The question here is at which strain along [11-20] under uniaxial stress the density of CoMoSi (P-62m) reaches 8.006 g/cm³, within 0.004 g/cm³. We answer it with PBE calculations in VASP 6.6.1. The available settings for this search are -1.5, -0.75, 0, +0.75 and +1.5 %, so the answer has to be taken from these alone.

Starting at +0.75 %, we obtain 7.962 g/cm³. Because stretching a crystal usually lowers its density, a result that is too low tells us which side of the range to try next. We therefore choose -0.75 % and obtain 8.005 g/cm³. The search is therefore complete after two runs.